The mean nearest-neighbour distance of Zr3HfO8 (P-4m2) depends on the biaxial strain in the (001) plane. Using PBE in Quantum ESPRESSO 7.5, we search for the setting that brings it to 2.0616 Å, within 0.0010 Å. Calculations can be carried out only at the following settings: -1.5, -0.75, 0, +0.75 and +1.5 %.

We begin at 0 % and obtain 2.0765 Å.

The value obtained so far is too high. Since stretching a crystal usually moves its atoms apart, the next run uses -0.75 %, which gives 2.0690 Å.

From the last two runs, a linear estimate gives about -1.49 %. The next run is made at -1.5 %, the setting closest to it, with the result 2.0615 Å.

This agrees with the target of 2.0616 Å within the tolerance, which concludes the search after three runs.